The aim was to find the biaxial strain in the (0001) plane at which the density of ReMo3Se3S5 (P3m1) reached 6.747 g/cm³, within 0.020 g/cm³. Calculations with PBE+D3(BJ) in VASP 6.6.1 were used to answer this. Only the settings -1.6, -0.8, 0, +0.8 and +1.6 % were available for the runs.

Starting at -1.6 %, the calculated value was 6.817 g/cm³.

The current value was too high, and stretching a crystal usually lowers its density. Accordingly, -0.8 % was chosen as the next setting. Its run gave 6.733 g/cm³.

The result lay close enough to the target of 6.747 g/cm³, so the search stopped here.